Among 8 crystals of space group P-6m2, a crystal is sought whose volume per atom lies within 0.3 Å³ of 10.1 Å³. The volume per atom is obtained candidate by candidate from PBE calculations in VASP. The known values of mean atomic mass for the candidates are collected in the table below.

```
candidate  mean atomic mass (u)
Be2CdS                       41
Ta5Cu                       161
MoSi7                        37
Ag3Sb2                      113
Li3H2                         5
Si2P                         29
Li2P                         15
MgH6                          4
```

Earlier results for crystals of space group P-6m2 show that those with a higher mean atomic mass mostly have a larger volume per atom, and this guides the choice of candidates. The first candidate is Li2P, whose volume per atom comes out as 18.1 Å³. As the value is too high, the search moved to a lower mean atomic mass, taking MgH6 (4 u). The outcome was 8.2 Å³. A straight line through the last two results places the target at a mean atomic mass of about 6 u. Of the remaining candidates, Li3H2 comes nearest, at 5 u, and it gave 9.9 Å³. This crystal is therefore the one sought, and the search is concluded after three runs.